A target density among crystals of two elements

This search covers 12 crystals of two elements. The target is a density of 14.1 g/cm³, within 0.3 g/cm³. r2SCAN+D4 calculations in the unnamed plane-wave code are run for one candidate at a time.

The table below lists the mean atomic mass of each candidate, which is already known.

```
candidate    structure  mean atomic mass (u)
TiC          rock salt                    30
TiO2          I4_1/amd                    27
TaN             P6/mmm                    97
RbBr         rock salt                    83
TcN2          fluorite                    42
Rh2Ge             Pnma                    93
ZnS        zinc blende                    49
ScAl3       Cu3Au type                    31
LiF          rock salt                    13
SnS2         CdI2 type                    61
SiO2            rutile                    20
SnSe2        CdI2 type                    92
```

The choice of candidates follows a trend seen in earlier results for crystals of two elements. In these, a higher mean atomic mass usually comes with a higher density. First, TiO2 is calculated. The result is 3.9 g/cm³. This is too low. A crystal with a higher mean atomic mass is next: TaN, with 97 u. It gives 14.1 g/cm³. The tolerance is met by this crystal. The search took two runs in total.